Using number of layers to adjust the minimum direct gap of CdH2O2 (P-3m1)

Our task is to find the number of layers that brings the minimum direct gap of CdH2O2 (P-3m1) to 1.795 eV, within 0.020 eV. Each trial is a calculation with rev-vdW-DF2, run in VASP. Runs can only be made at 1, 2, 3 and 4 layers.

The search begins at 2 layers, and this run gives 1.927 eV. We are above the target so far. To learn which way to go, we calculate at 3 layers as well, which gives 1.844 eV.

The change helped, yet the target is still ahead. The next run, at 4 layers, yields 1.798 eV. The run at 4 layers gives 1.798 eV, which is close enough to 1.795 eV. The search ends after three runs.